A sequence of runs with PBEsol in Quantum ESPRESSO is carried out to identify the biaxial strain in the (001) plane at which the Poisson's ratio of AlB2PN2 (I-4m2) equals 0.2006 within 0.0020. The settings considered here are restricted to -2.4, -1.2, 0, +1.2 and +2.4 %.

Starting at 0 %, the calculation gives 0.1951.

Since the value is too low and the direction of change is not yet known, a second calculation is carried out at +2.4 %, yielding 0.1822.

A straight line through the last two runs reaches the target at about −1.0 %. The nearest available setting, −1.2 %, gives 0.2049.

No setting was found that meets the target. The results for −1.2 % and 0 %, which are adjacent, enclose 0.2006, yet both lie outside the tolerance. The nearest value, 0.2049, is obtained with −1.2 %, and a straight line between the two results reaches the target at roughly −0.7 %.